## Searching among crystals of two elements for a crystal with a prescribed elastic constant C12

In this protocol the elastic constant C12 of 11 crystals of two elements is calculated one crystal after the other with AM05 in Quantum ESPRESSO 7.5 until one of them reaches 52 GPa within 5 GPa. Earlier calculations provide the volume per atom for every candidate, and these values are collected in the table below.

```
candidate,structure,volume per atom (Å³)
InN,rock salt,12.6
ZrN,rock salt,11.8
Ir2Sb,antifluorite,17.9
InP,zinc blende,25.6
SnSe,rock salt,26.4
ScN,rock salt,11.2
ZrO2,fluorite,10.8
PtSn2,fluorite,22.3
VC,rock salt,8.7
GaAs,zinc blende,22.8
ScSe,rock salt,19.7
```

In earlier results for crystals of two elements, those with a larger volume per atom have mostly shown a lower elastic constant C12, and the selection of candidates relies on this.

For PtSn2, with which the search opens, the result is 84 GPa. The result is above the target, so we continue with SnSe, a candidate with a larger volume per atom (26.4 Å³), and obtain 10 GPa. By a straight line through the last two results, the target lies near a volume per atom of 24.1 Å³. GaAs comes closest among the rest (22.8 Å³) and gives 48 GPa. The calculation for GaAs gives 48 GPa, which is within the tolerance, so the search is complete after three runs.